# The band gap of crystals of space group Cm: a search for a wanted value

Among 13 crystals of space group Cm, we look for one whose band gap is 2.20 eV, to within 0.10 eV. Each candidate is calculated separately with LDA, using Quantum ESPRESSO 7.5. All structures had first been relaxed with PBE, and the calculations were then done on those structures. Each candidate comes with a known mean atomic mass, listed here.

\begin{tabular}{lr}
\hline
candidate & mean atomic mass (u) \\
\hline
Sc2AlIn3N6 & 45.45 \\
SrCaSnPbO6 & 54.96 \\
Mg3In2SiO8 & 32.76 \\
Zn3Be3Se2S4 & 42.45 \\
ZrHf2SiO8 & 50.36 \\
Cd2CuGeO4 & 53.12 \\
Y2SiGeO7 & 35.50 \\
Cd2Hg2Te3Se & 135.97 \\
VCrH & 34.65 \\
In3CuSn & 105.34 \\
HfSi2SnO8 & 40.11 \\
Si3Ge5 & 55.93 \\
Nb2AsP & 72.93 \\
\hline
\end{tabular}

Earlier results for crystals of space group Cm show that those with a higher mean atomic mass mostly have a smaller band gap. We use this to guide the choice of candidates. We begin with In3CuSn, which gives 0.00 eV. The result is below the target. We therefore choose a candidate with a lower mean atomic mass, namely Si3Ge5 at 55.93 u, and obtain 0.00 eV. That lies below the target, so we look for a lower mean atomic mass. The choice is Mg3In2SiO8, whose mean atomic mass is 32.76 u, and the result is 2.15 eV. That matches the target of 2.20 eV, so this is the crystal we wanted, and the search is complete after three runs.